# Matching the mean nearest-neighbour distance of LiBeAs (P4/nmm) to a target value through the biaxial strain in the (100) plane

The biaxial strain in the (100) plane at which the mean nearest-neighbour distance of LiBeAs (P4/nmm) reaches 2.39 Å, within 0.01 Å, is sought by calculations with r2SCAN+D3(BJ) in GPAW. No settings other than -3, -1.5, 0, +1.5 and +3 % were considered in the runs.

The first calculation, at 0 %, results in 2.42 Å. The result is too high, and stretching a crystal usually moves its atoms apart. The next setting is therefore -1.5 %, for which 2.38 Å is obtained.

This is within the tolerance, and the search is ended. For exactly 2.39 Å, interpolation between the runs suggests a setting of about -1.12 %.